The task is to find the pressure that brings the lattice parameter a of TlSnF3 (cubic perovskite) to 4.67 Å, within 0.01 Å, with SevenNet-l3i5 calculations in SevenNet. No settings other than 0, 1.5, 3 and 4.5 GPa were accessible to the calculations.

At 0 GPa, the first run yields 4.72 Å.

The result is too high, and because pressure usually shortens the lattice parameters, the search moves to 1.5 GPa, where the value is 4.67 Å.

This falls within the tolerance, which concludes the search.